# Finding the share of Y replaced by Zr that gives YN (rock salt) a chosen lattice parameter a

The aim here is a lattice parameter a of 4.85 Å for YN (rock salt), to within 0.01 Å, by adjusting the share of Y replaced by Zr. Each trial is a calculation with PET-OMat-S in UPET. The calculations can only be carried out at a fixed set of settings, namely 0, 6.25, 12.5 and 25 %.

The search opens at 0 %, with a result of 4.90 Å.

The first run already used a setting at one end of the available range, and its result came out too high. That leaves only settings on one side to try, so the next run uses 6.25 %. It gives 4.88 Å.

Following a straight line through the latest two runs leads to roughly 15.6 %. At 12.5 %, the closest setting, the value is 4.85 Å.

At 12.5 % we get 4.85 Å, close enough to 4.85 Å. The search is complete after three runs.

Taken together, the runs described above look like this, listed in the order they were performed.

| share replaced (%) | a (Å) |
|---|---|
| 0 | 4.90 |
| 6.25 | 4.88 |
| 12.5 | 4.85 |